Question: at which biaxial strain in the (001) plane does the volume per atom of Ta3VO10 (Pm) reach 13.65 Å³, within 0.03 Å³? We answer it with calculations using SevenNet-l3i5 in SevenNet. The available settings are -1.6, -0.8, 0 and +1.6 %. There are no runs at any other setting.

We start at 0 %. That gives 13.78 Å³. Current value: too high. The physics says that stretching a crystal usually gives it more volume, so the next setting is -0.8 %, and it yields 13.65 Å³. Inside the tolerance. The search finishes after two runs.